### Finding a crystal with a chosen density among crystals of two elements

The task is to find, among 8 crystals of two elements, a crystal whose density is 1.995 g/cm³ within 0.200 g/cm³. The calculations use BLYP in ABACUS. They are done one candidate at a time.

The table gives the known mean atomic mass of each candidate:

| candidate | structure | mean atomic mass (u) |
|---|---|---|
| NaCl | rock salt | 29.2 |
| GaP | zinc blende | 50.3 |
| PbSe | rock salt | 143.1 |
| CuI | zinc blende | 95.2 |
| InAs | zinc blende | 94.9 |
| PtS | P4_2/mmc | 113.6 |
| BN | zinc blende | 12.4 |
| KCl | rock salt | 37.3 |

We know something from earlier results. In crystals of two elements, the density is mostly higher when the mean atomic mass is higher. The search uses this.

Starting with InAs, we obtain 5.070 g/cm³.

We are above the target. We pick a crystal with a lower mean atomic mass. That is KCl, with 37.3 u, and it gives 1.825 g/cm³.

This is the crystal we were looking for. Its result matches the target, 1.995 g/cm³.